Here is a search problem. For Zr3Si3N8 (R3), at which strain along [0001] under uniaxial stress does the volume per atom come to 11.978 Å³ within 0.005 Å³? The runs use PBE in Quantum ESPRESSO. For this exercise, a calculation can be done at -1, -0.5, 0, +0.5 and +1 %, but not in between or beyond these values.

Our first try is at 0 %, and it comes out at 12.027 Å³. So far the result is too high. Here it helps that stretching a crystal usually gives it more volume. Following that, we move to −1 %, which gives 11.980 Å³. This is within the tolerance, so the search ends here.